**Locating a target effective hole mass among crystals that contain tellurium**

Among 9 crystals that contain tellurium, the search is for one with an effective hole mass of 0.44 mₑ within 0.04 mₑ, using r2SCAN calculations in VASP, one candidate at a time. Structures used here come from an earlier relaxation with r2SCAN+rVV10. From earlier calculations, the band gaps of the candidates are as follows.

| candidate | band gap (eV) |
|---|---|
| W4TeSe4S3 (Pm) | 1.053 |
| GeBiSbTe4 (R3m) | 0.376 |
| W2TeSe2S (Pm) | 0.910 |
| Mo4Te7Se (Cm) | 0.821 |
| MoTeSe (Cm) | 0.812 |
| Sn2TeSe (Pmn2_1) | 0.568 |
| Sc4GeTe7 (P-3m1) | 0.689 |
| MoTeSe (P6_3mc) | 0.820 |
| Pb4Sb2Te2S5 (R-3m) | 0.466 |

The choice draws on earlier results for crystals that contain tellurium: those with a larger band gap mostly show a larger effective hole mass.

A first calculation, for Mo4Te7Se, yields an effective hole mass of 1.58 mₑ. The value lies above the target, so the search turns to a smaller band gap and takes GeBiSbTe4, at 0.376 eV. This gives 0.47 mₑ. Thus the crystal being looked for is found after two runs.